This search identifies, among 12 crystals that contain selenium, a crystal whose mean nearest-neighbour distance equals 2.4588 Å within 0.0200 Å, calculating one candidate at a time (rVV10, the unnamed code).

Known values of mean atomic mass for all candidates are given below.

| candidate | mean atomic mass (u) |
|---|---|
| SnSeS (P3m1) | 77 |
| Nb2PdSe2S4 (C2/m) | 64 |
| NbPtSe2S2 (C2/m) | 85 |
| CdPbSe2 (P-6m2) | 119 |
| MoSeS (R3m) | 69 |
| Ga4Se3S (Cm) | 68 |
| WSnSe2S2 (Cm) | 87 |
| CoCuSe2 (P-4m2) | 70 |
| WMo3Te6Se2 (Imm2) | 116 |
| GeBi3SbSe7 (P3m1) | 115 |
| Sn3Se3S (P2_1/m) | 89 |
| GeSb2Te2Se2 (R-3m) | 104 |

For crystals that contain selenium, earlier results link a higher mean atomic mass mostly to a larger mean nearest-neighbour distance. This guides the selection.

1. We start with MoSeS, whose mean nearest-neighbour distance comes out as 2.4832 Å.
2. The result exceeds the target. Next is Ga4Se3S, with a lower mean atomic mass of 68 u, which yields 2.4570 Å.

This crystal meets the target of 2.4588 Å, ending the search after two runs.